### Screening crystals that contain strontium for a target formation energy

The task was to identify which of 11 crystals that contain strontium has a formation energy of −0.7436 eV/atom within 0.0700 eV/atom. The formation energy was computed successively for individual candidates with PBE in VASP 6.6.1. For each candidate, the mean nearest-neighbour distance is already available from earlier calculations and is given in the table below.

```
candidate            mean nearest-neighbour distance (Å)
SrCo2P2 (I4/mmm)                                   2.411
SrSn2Pb (P4/mmm)                                   3.493
SrCaZrHfO6 (I-4)                                   2.177
SrBi (Cmcm)                                        3.458
SrHfFe2O6 (R32)                                    2.004
SrIr2 (cubic Laves)                                2.898
SrCaRuO4 (I4mm)                                    2.088
BaSrV2S6 (P-6m2)                                   2.565
SrCaCu2Sb2 (P-3m1)                                 2.854
SrTiTe3 (P6_3/mmc)                                 2.975
SrSnS3 (P6_3mc)                                    2.644
```

Among crystals that contain strontium, a larger mean nearest-neighbour distance has mostly been found together with a higher formation energy in earlier results, and the selection of candidates was guided accordingly.

The calculation for SrSnS3, taken first, gives −0.8953 eV/atom.

To raise the result, we selected a crystal with a larger mean nearest-neighbour distance: SrCaCu2Sb2, at 2.854 Å. Its calculation yields −0.6950 eV/atom.

The result lies within the tolerance, and this crystal is therefore the one sought.